The search concerns 13 films that contain phosphorus, of which one with an ionisation energy of 5.66 eV (within 0.03 eV) is wanted. Each ionisation energy is calculated separately with r2SCAN in the unnamed code.

The mean nearest-neighbour distance of each candidate is known from earlier calculations and is listed below.

```
candidate         crystal structure    film  mean nearest-neighbour distance (Å)
CdGeAsP(11-20)                  R3m   8.1 Å                                2.405
CdSiP2(110)                   I-42d  10.0 Å                                2.300
AlGa4P5(100)                   Imm2   7.8 Å                                2.331
In5AsP4(11-20)                  R3m   8.5 Å                                2.540
Ga5As2P3(11-20)                 R3m   5.9 Å                                2.357
Al3GaP2N2(11-20)               P3m1   8.7 Å                                2.030
ZnAlPS(11-20)                   R3m  17.2 Å                                2.305
AlGaIn2P4(010)                   Cm  10.0 Å                                2.396
Ba2Sr2P2O(100)               I4/mmm   9.6 Å                                2.777
Al2GaAs2P(11-20)               P3m1   7.9 Å                                2.382
MgZn2P2(11-20)                P-3m1   3.9 Å                                2.386
Al5As3P2(11-20)                 R3m   8.0 Å                                2.380
GaIn3P4(010)                     Cm  10.2 Å                                2.444
```

Earlier results for films that contain phosphorus show that a larger mean nearest-neighbour distance mostly goes with a lower ionisation energy. This is used to guide the choice.

An ionisation energy of 5.02 eV is obtained for the first candidate, CdGeAsP(11-20). This is too low, so a crystal with a smaller mean nearest-neighbour distance is taken next: CdSiP2(110), with 2.300 Å. It gives 5.64 eV. With this result, the search is concluded. This crystal meets the target.